**Effective electron mass of Y2AlIn2N5 (R-3m) as a function of biaxial strain in the (0001) plane**

The effective electron mass of Y2AlIn2N5 (R-3m) was to be brought to 0.162 mₑ, within 0.004 mₑ, by choice of the biaxial strain in the (0001) plane. The runs used PBEsol in VASP. Runs were possible only at the following settings: 0, +1, +2 and +3 %.

The run at 0 % came first and gave 0.379 mₑ.

After the first run at an extreme setting gave a value that was too high, the search was limited to settings on one side. The result for +2 % was 0.169 mₑ.

The direction was right but the step too short. The next run, at +3 %, gave 0.160 mₑ.

This was within the tolerance, and the search ended after three runs.

Interpolating between the runs gave about +2.78 % for exactly 0.162 mₑ.